Goal: find the strain along [010] under uniaxial stress at which the density of MoP2 (C2/m) reaches 6.130 g/cm³, within 0.008 g/cm³. Calculations with LDA in SIESTA 5.4.2 are used to answer this. We can run at -2, -1, 0, +1 and +2 %, with nothing in between.

A first run is made at 0 % and gives 6.151 g/cm³. With the value too high and the fact that stretching a crystal usually lowers its density, +2 % is the next setting to run. It yields 6.073 g/cm³. The target should fall at about +0.5 %, going by a straight line through the last two runs. +1 % is the nearest available choice and gives 6.112 g/cm³. Search ends without a match. The target of 6.130 g/cm³ lies between the results for 0 % and +1 %, which are neighbouring settings, but neither is within tolerance. Closest is +1 % at 6.112 g/cm³. A straight line between the two results reaches the target at about +0.5 %.